# Finding the biaxial strain in the (0001) plane that gives Zn2CdHgS4 (P3m1) a chosen strain normal to the plane

For Zn2CdHgS4 (P3m1), we look for the biaxial strain in the (0001) plane at which the strain normal to the plane equals -0.74 % within 0.10 %. Each run uses PET-MAD-S 1.6 in UPET. The setting must come from the list -2, -1, +1 and +2 %, as these are the only values at which a run is possible.

We start the search at -1 %, which gives 0.73 %. So far the value is too high. Given that a crystal that is stretched in a plane usually gets thinner across it, the search turns to +2 %, where the calculation yields -1.50 %. From a linear estimate through the last two points, the target lies at about +1.0 %. At +1 %, the closest available setting, the calculation gives -0.76 %. With this value inside the tolerance, the search stops. It takes three runs in all.